Which of 15 crystals that contain gallium has a minimum direct gap of 2.96 eV, within 0.07 eV? Candidates are calculated one at a time with WC in GPAW 26.7.0.

The table below lists the mean nearest-neighbour distance of each candidate, taken from earlier calculations.

| candidate | structure | mean nearest-neighbour distance (Å) |
|---|---|---|
| GaCuO2 | P6_3/mmc | 1.8918 |
| GaAgO2 | R-3m | 2.0290 |
| YAlGa2N4 | P-42m | 1.9790 |
| GaAlSb2 | P-4m2 | 2.6531 |
| BaZrGa2O6 | P4/mmm | 2.0738 |
| GaN | wurtzite | 1.9714 |
| GaBP2 | P3m1 | 2.0816 |
| GaBN2 | R3m | 1.6544 |
| AgGaS2 | R3m | 2.4217 |
| GaAgSe2 | I-42d | 2.4784 |
| AlGa4As5 | I-4 | 2.4610 |
| SrGaGeH | P3m1 | 2.1337 |
| AlGa2Sb3 | I-4m2 | 2.6516 |
| GaIn2AsP2 | Imm2 | 2.4861 |
| ZnGaInTe4 | I-4 | 2.6655 |

Earlier results for crystals that contain gallium show that those with a larger mean nearest-neighbour distance mostly have a smaller minimum direct gap. This was used to guide the choice.

GaBP2 is calculated first. Its minimum direct gap is 0.90 eV. The value is below the target, and GaBN2, with a smaller mean nearest-neighbour distance of 1.6544 Å, is tried next. It gives 3.00 eV. This is the crystal being searched for, and the search ends after two runs.